A crystal with a chosen volume per atom among crystals of space group P6/mmm

Candidates from a set of 17 crystals of space group P6/mmm are calculated one at a time with PBE in the unnamed plane-wave code, until one shows a volume per atom of 41.2 Å³ within 1.0 Å³.

For every candidate, the mean atomic mass is already known and appears in the following table.

```
candidate	mean atomic mass (u)
K2Be2Pt	58.3
Lu3Pt2	183.0
BaNa3	51.6
Cs2Ta	148.9
SbTe2I	126.0
In4Ru	112.1
Sr2HfF3	68.5
CdSb2O2	77.6
SrB2	36.4
ZrP2	51.1
Ge2As3	74.0
Sn2Sb	119.7
PtH5	33.4
TaO	98.5
ScAl2Sb2As	69.6
CsH4	27.4
AgIr2	164.1
```

In earlier results for crystals of space group P6/mmm, the volume per atom is mostly larger where the mean atomic mass is higher. This guides which candidate we examine next.

For SrB2, the first candidate, we obtain a volume per atom of 13.9 Å³.

This is too low, so we turn to a crystal with a higher mean atomic mass: Cs2Ta, with 148.9 u, gives 41.5 Å³.

With this result, the search finds the crystal that matches the target of 41.2 Å³.